# Which biaxial strain in the (100) plane brings the volume per atom of AlGaIn2As4 (Pmm2) to a set value?

You vary the biaxial strain in the (100) plane for AlGaIn2As4 (Pmm2) until its volume per atom comes to 26.701 Å³ within 0.030 Å³. The calculations run in VASP with PBE. You can run the calculation only at 0, +0.5, +1 and +1.5 %.

Run one uses 0 % and returns 26.502 Å³. So far the result is too low. We know that stretching a crystal usually gives it more volume. This tells us which side to search, and the next run uses +0.5 %, which gives 26.691 Å³. This lies within the tolerance, so the search stops.